The search covers 12 crystals of space group C2, with a target minimum direct gap of 7.7 eV and a tolerance of 0.2 eV. Calculations are made with r2SCAN in the unnamed code, one candidate at a time. Relaxation of the crystal structures had been carried out with PBEsol in advance.

Each candidate is listed below together with its known mean atomic mass.

| candidate | mean atomic mass (u) |
|---|---|
| KCuH2O2 | 23 |
| CsCuH2O2 | 38 |
| V2ZnO6 | 29 |
| YScSi2O7 | 27 |
| LiTaP3HO10 | 28 |
| Zn5Te2S3 | 68 |
| Si3CO8 | 19 |
| SiC3O8 | 16 |
| NaCuH2O2 | 20 |
| Y2TaNbO8 | 48 |
| SiGe3O8 | 31 |
| Al3Ga2Sb5 | 83 |

In choosing among the candidates, use is made of the observation that, for crystals of space group C2, a higher mean atomic mass mostly goes with a smaller minimum direct gap.

The search starts with V2ZnO6, for which 3.0 eV is obtained.

This is too low, so a crystal with a lower mean atomic mass is taken next: SiC3O8, with 16 u. It gives 7.6 eV.

This crystal is therefore the one that was sought, and the search ends.